Tuning the lattice parameter c of Mg2SiSnN4 (C2) by pressure

Exercise: at which pressure does the lattice parameter c of Mg2SiSnN4 (C2) reach 9.21 Å, within 0.01 Å? Calculations with PBE in VASP answer this. We may compute the crystal at 0, 4, 8, 12 and 16 GPa and at no other setting.

The first run, at 0 GPa, gives 9.37 Å.

So far the result is too high, and pressure usually shortens the lattice parameters. This points to 8 GPa, which gives 9.20 Å.

This matches 9.21 Å within the tolerance, which ends the search.

Between the runs, an interpolation puts exactly 9.21 Å at about 7.53 GPa.